The task is to find the strain along [0001] under uniaxial stress at which the density of ThAl2 (P6/mmm) reaches 6.83 g/cm³, within 0.01 g/cm³, using r2SCAN+rVV10 calculations in VASP. Runs are possible at -1.2, 0, +1.2 and +2.4 % only, so the answer has to be one of these settings.

With the setting at 0 %, the first result is 6.80 g/cm³.

It is known that stretching a crystal usually lowers its density. With the current value too low, this points to -1.2 %, and the result there is 6.84 g/cm³.

With this value inside the tolerance, the search stops after two runs.

For exactly 6.83 g/cm³, interpolation between the runs gives about -0.90 %.